Matching a wanted Debye temperature within crystals of space group P4/mmm

We have 13 crystals of space group P4/mmm and want one whose Debye temperature is 259.14 K, give or take 10.00 K. The Debye temperature is calculated with PET-OMat-S in UPET, one candidate at a time. For each candidate, the volume per atom is known from calculations done before. The values are:

| candidate | volume per atom (Å³) |
|---|---|
| Mn4Co3Ni | 11.821 |
| CoRuSi4 | 14.071 |
| Re3MoO12 | 13.671 |
| LaEuTi2O6 | 12.325 |
| Ca2TiVO6 | 11.584 |
| WMoO6 | 14.130 |
| NbMo3 | 16.347 |
| TiNbRu2 | 15.316 |
| Zn2In2Se3S | 21.926 |
| FeAgPd6 | 15.266 |
| NiPt2Ru | 14.292 |
| Lu5Y2GaN8 | 13.442 |
| TaNbRu6 | 14.812 |

In earlier results for crystals of space group P4/mmm, those with a larger volume per atom have tended to show a lower Debye temperature, and we use that to choose the next candidate.

The search opens with TaNbRu6. Its Debye temperature is 413.21 K. The result is above the target, so the next pick has a larger volume per atom. That is NbMo3, with 16.347 Å³, and it gives 403.37 K. That is too high, so we moved to a crystal with a larger volume per atom: Zn2In2Se3S, at 21.926 Å³. It gives 256.40 K. So this is the crystal we were looking for, and the search ends after three runs.